## Determination of the number of layers at which ZrS2 (CdI2 type) attains a specified band gap

This record addresses the following question: at which number of layers does the band gap of ZrS2 (CdI2 type) reach 1.086 eV, within 0.010 eV? The answer is determined by calculations with PBE+D3(BJ) in VASP 6.6.1. Results exist for the settings 1, 2, 3 and 5 layers only. Intermediate settings were not computed.

The first run, at 3 layers, gives 0.956 eV. Being too low, the result calls for a second run. With no direction known from one run, 2 layers is chosen, giving 0.996 eV.

Moving further in the same direction, the next run is made at 1 layer. It gives 1.087 eV. The search therefore ends, having required three runs in total.

The runs described above are listed in the table below in the order in which they were carried out.

| layers | band gap (eV) |
|---|---|
| 3 | 0.956 |
| 2 | 0.996 |
| 1 | 1.087 |